What biaxial strain in the (001) plane brings the volume per atom of ZrSi2SnO8 (Immm) to 10.339 Å³, within 0.040 Å³? This was settled by calculations with CHGNet 0.3.0, using the chgnet package. Only -4.5, -3, -1.5 and 0 % are available as settings for these runs.

First, a run at -1.5 % was made, giving 10.099 Å³. It is known that stretching a crystal usually gives it more volume. With the current value too low, the search was therefore moved to 0 %, where 10.356 Å³ was found. This agrees with the target of 10.339 Å³ within the tolerance. In total, two runs were made. By interpolation between the runs, exactly 10.339 Å³ would be reached at about -0.10 %.